At which biaxial strain in the (001) plane does the mean nearest-neighbour distance of In5Sb2P3 (Cm) come to 2.624 Å, within 0.001 Å? We answer this with calculations using r2SCAN+rVV10 in VASP 6.6.1. We restrict the calculations to the settings 0, +1.2, +2.4 and +3.6 %, since the setup admits no others.

At 0 %, the first calculation yields 2.605 Å. The current value is too low. Since stretching a crystal usually moves its atoms apart, the search moves to +2.4 %, which gives 2.624 Å. That meets the tolerance, so no further run is needed.